Finding the biaxial strain in its plane at which InBiSb2Te6 (single layer) reaches a target band gap

We look for the biaxial strain in its plane that brings the band gap of InBiSb2Te6 (single layer) to 0.48 eV (tolerance 0.01 eV), using PBEsol in VASP 6.6.1. Runs are possible only at -1.2, 0, +1.2 and +2.4 %.

At 0 %, the first result is 0.33 eV. The value is too low. To learn which way it moves, we run at +1.2 % as well and obtain 0.41 eV. A straight line through the last two runs reaches the target near +2.3 %. The nearest available setting is +2.4 %, which gives 0.49 eV. This meets the target of 0.48 eV within the tolerance, and the search stops.